# The pressure at which LaOs4Sb12 (Im-3) attains a prescribed mean nearest-neighbour distance

The aim is to find the pressure at which the mean nearest-neighbour distance of LaOs4Sb12 (Im-3) reaches 2.652 Å within 0.002 Å. Each run uses r2SCAN in the unnamed code. Only the settings 0, 2, 4, 6 and 8 GPa are available for calculation.

At 4 GPa, the first run yields 2.664 Å. The search has so far given a value that is too high. We used the fact that pressure usually brings the atoms closer together to choose the next setting. That setting is 6 GPa. The result is 2.652 Å. This is within the tolerance. The search is complete.